### Which of the crystals that contain phosphorus has the wanted transverse speed of sound

Among 12 crystals that contain phosphorus, one is sought whose transverse speed of sound lies within 0.05 km/s of 2.51 km/s. Candidates are calculated one after the other, using PET-OMAD-S+D3(BJ) in UPET. The mean atomic mass of each candidate is already known and listed below.

| candidate | structure | mean atomic mass (u) |
|---|---|---|
| ScGa2In3P6 | Cm | 59.6 |
| AsPTe2Se | R3m | 88.0 |
| Ga5In2P7 | R3m | 56.8 |
| AlGaPN | P3m1 | 35.4 |
| InP | wurtzite | 72.9 |
| AlGa3P4 | P-4m2 | 45.0 |
| Al4InP5 | R3m | 37.8 |
| Al3GaAs2P2 | Pm | 45.3 |
| Al5As2P3 | R3m | 37.8 |
| GaInP2 | P-4m2 | 61.6 |
| InP | zinc blende | 72.9 |
| Al5GaP4N2 | Cm | 29.7 |

For crystals that contain phosphorus, the transverse speed of sound mostly falls as the mean atomic mass rises. Earlier results show this. The choice of the next candidate follows it.

Starting with Al5GaP4N2 gives 4.12 km/s.

The result is above the target. The next candidate should have a higher mean atomic mass. InP (wurtzite), at 72.9 u, gives 2.48 km/s.

The crystal meets the target. No further candidates are needed.